**Adjusting biaxial strain in the (010) plane to set the strain normal to the plane of InCuSe2 (Pmn2_1)**

The question was at which biaxial strain in the (010) plane the strain normal to the plane of InCuSe2 (Pmn2_1) reached 0.94 %, within 0.20 %. It was answered with PBE calculations in VASP. Runs were available for -2, -1, +1 and +2 %, and only for these.

The run at +2 % came first and yielded −1.55 %. It is known that a crystal that is stretched in a plane usually gets thinner across it. With the value too low, −1 % was chosen next and gave 0.84 %. This lay close enough to 0.94 %, and the search was ended after two runs.